Sought is the biaxial strain in the (001) plane at which SiGe (zinc blende) has a minimum optical phonon frequency of 432.16 cm⁻¹, within 0.80 cm⁻¹. Calculations with Tersoff in LAMMPS are used. Runs are restricted to -1.5, -0.75, +0.75 and +1.5 %, and no other settings can be used.

The first run, at -1.5 %, gives 447.68 cm⁻¹. A result above the target was obtained at the very first setting, which lay at one end of the range. Only one direction was therefore left open, and -0.75 % was run next, giving 447.30 cm⁻¹. Continuing in the same direction, a run at +0.75 % gives 439.22 cm⁻¹. From a straight line through the last two results, the target is expected at about +2.06 %. The run at +1.5 %, the nearest possible, gives 431.83 cm⁻¹. With this, 432.16 cm⁻¹ is matched within the tolerance after four runs, and the search is closed.